The target is an in-plane stress of -1.2 GPa (within 0.3 GPa) for KNbH3 (cubic perovskite). Calculations with PBE in SIESTA locate the required biaxial strain in the (111) plane. Within this study, simulations are restricted to -2, -1, +1 and +2 %.

Starting from +1 %, the result is 1.3 GPa. The value so far is too high. Since more stretching needs more tensile stress, the next run uses -1 % and gives -1.4 GPa. The result agrees with the target of -1.2 GPa within the tolerance, and the search is complete. Between the runs, interpolation puts exactly -1.2 GPa at approximately -0.85 %.